A shear modulus of 38.79 GPa, within 1.00 GPa, is sought among 11 crystals that contain antimony. Candidates are calculated one after another with MACE-MPA-0 in MACE. Earlier calculations provide the formation energy of all candidates. They are collected in the table below.

\begin{tabular}{lr}
\hline
candidate & formation energy (eV/atom) \\
\hline
AlGa2Sb2As (P3m1) & -0.2276 \\
Mn2CoAgSb2 (R3m) & 0.0368 \\
HoScSb2 (R-3m) & -1.0231 \\
GaAu2Sn2Sb (P-4m2) & -0.1180 \\
Ga3InSbP3 (R3m) & -0.2615 \\
Al4Bi2SbAs (P-4m2) & -0.0791 \\
EuPdSb (P6\_3/mmc) & -0.9501 \\
Bi2SbAs5Te6 (Pm) & -0.0453 \\
GaInSb2 (C222) & 0.0064 \\
Al2Ga4SbP5 (Cm) & -0.4079 \\
NiSb (NiAs type) & -0.2784 \\
\hline
\end{tabular}

In crystals that contain antimony, the formation energy and the shear modulus mostly move in opposite directions, as earlier results show. Those with a higher formation energy thus tend to have a lower shear modulus. This guided the search.

Ga3InSbP3 is calculated first. Its shear modulus comes out as 33.27 GPa.

The value is too low. The search moves to a lower formation energy. Al2Ga4SbP5, with -0.4079 eV/atom, gives 38.97 GPa.

This is the crystal that was looked for. No further crystals were checked.